Which strain along [110] under uniaxial stress brings the density of VO2 (rutile) to 4.812 g/cm³, give or take 0.005 g/cm³? The answer comes from PBEsol calculations in the unnamed plane-wave code. Results are available for -1, 0, +1 and +2 %, and nowhere in between.

At 0 %, the starting run gives 4.777 g/cm³. So far the result is too low, and stretching a crystal usually lowers its density. This points to −1 % as the next setting. It gives 4.809 g/cm³. With the target of 4.812 g/cm³ met within the tolerance, the search ends.